In this example, runs with PBE in VASP are made at different settings of thickness of a film with (100) faces until the density of states near the Fermi level of WO2 (rutile) lies within 0.01 states/eV per atom of 0.29 states/eV per atom. Calculations are available only at the following settings: 7.5, 10, 12.5 and 15 Å.

At 10 Å, the starting point, the result is 0.33 states/eV per atom. The value is too high. To learn which way it moves, a second run is made at 12.5 Å, and the result is 0.29 states/eV per atom. This is within the tolerance, so the search ends.